Crystals of space group Cmcm that contain cobalt screened by density

Among 8 crystals of space group Cmcm that contain cobalt, one with a density of 5.1 g/cm³, within 0.2 g/cm³, was sought. Each candidate was calculated in turn with PBEsol in Quantum ESPRESSO. Known values of mean atomic mass for the candidates are listed below.

```
candidate,mean atomic mass (u)
LaCoPb2,153.06
NaCoF3,27.78
Al2Co,37.63
AlFeCo2,50.17
Fe2CoNi,57.33
LaCoGe2,85.78
Sc3Co2Ge3,58.83
Co,58.93
```

The choice of the next candidate was guided by earlier results for crystals of space group Cmcm that contain cobalt: in these, a higher mean atomic mass was mostly found together with a higher density.

The search began with NaCoF3, whose density came out as 4.1 g/cm³.

The result was below the target, and the next candidate was chosen with a higher mean atomic mass. This was AlFeCo2 (50.17 u), which gave 7.5 g/cm³.

From the last two results, a straight line pointed to a mean atomic mass of about 34.37 u. The remaining crystal closest to this was Al2Co, with 37.63 u. Its result was 5.0 g/cm³.

This crystal satisfied the target within the tolerance, and no further candidates were checked.